Search among crystals that contain arsenic for a target effective electron mass

Which of 12 crystals that contain arsenic has an effective electron mass of 0.223 mₑ, within 0.020 mₑ? Effective electron mass is calculated for one candidate at a time with r2SCAN+rVV10 in VASP 6.6.1. Values of the band gap, known from earlier calculations, are:

```
candidate              band gap (eV)
Al2B4As3N3 (Amm2)              0.812
Pb4As2Te2S5 (R-3m)             0.390
Ga3AsSeS2 (Cm)                 0.334
As2Te2S (R3m)                  0.503
AsPTe2Se (R3m)                 0.521
SnAsBr (P3m1)                  0.504
LiMgAs (half-Heusler)          1.708
Mg2AsBr (R3m)                  0.460
PdAs6H12O4 (C2/m)              1.207
Mg2AsPSe6 (R3)                 1.922
As4Te3S3 (Cm)                  0.631
PbSbAsO6 (P312)                2.590
```

Trend used for selection, valid for crystals that contain arsenic: a larger band gap usually goes with a larger effective electron mass, according to earlier results.

As2Te2S is calculated first. Result: 0.102 mₑ. The result falls short of the target. The next choice, As4Te3S3, has a larger band gap of 0.631 eV and gives 0.236 mₑ. This crystal fits the search, which ends after two runs.